Using PBEsol in GPAW, we look for the biaxial strain in the (100) plane that brings the mean nearest-neighbour distance of BaFe2P2 (I4/mmm) to 2.3857 Å, within 0.0020 Å. The runs can only be made at the following settings: -3, -2, -1 and 0 %.

As a starting point, we take -1 %. The result is 2.3996 Å. At this point the value is too high. It is known that stretching a crystal usually moves its atoms apart, so the search moves to -3 %. The result there is 2.3745 Å. The last two runs define a straight line, which crosses the target at about -2.1 %. At -2 %, the nearest available setting, the result is 2.3869 Å. This meets the tolerance, and the search finishes.